**Finding a target work function among films that contain silicon**

We look for a work function of 4.21 eV, within 0.04 eV, among 10 films that contain silicon. Each candidate is calculated separately. The method is r2SCAN, the program VASP 6.6.1. For each candidate, earlier calculations provide the mean nearest-neighbour distance. The following table collects them.

```
candidate       crystal structure    film  mean nearest-neighbour distance (Å)
Si4C(11-20)                   R3m   7.0 Å                               2.0854
CoNiSi4(11-20)               R-3m   7.5 Å                               2.2984
WSi2(0001)                 P6_222  11.0 Å                               2.4961
WMoSi4(110)                P4/mmm   9.0 Å                               2.5305
PdPtSi(100)                 I-4m2   8.1 Å                               2.4212
CoNiSiGe(010)              Pmc2_1  17.5 Å                               2.2705
HfNi2Si(001)                 Pmma  12.1 Å                               2.4046
Mo2SiC(100)                Pmn2_1   8.9 Å                               2.1183
Hf2Ni3Si4(110)               Cmce   4.8 Å                               2.3368
CaSiGe(11-20)                 R3m   7.8 Å                               2.5833
```

We choose the next candidate with a rule from earlier results. For films that contain silicon, the work function is mostly smaller when the mean nearest-neighbour distance is larger.

We start with Mo2SiC(100). The result is 4.44 eV. The result is too high. A crystal with a larger mean nearest-neighbour distance should help. We choose CoNiSiGe(010), at 2.2705 Å, and get 4.34 eV. Linear estimate puts the mean nearest-neighbour distance at about 2.4684 Å, so WSi2(0001) (2.4961 Å) is next. It gives 4.22 eV. It is within the tolerance, so the search ends with this crystal.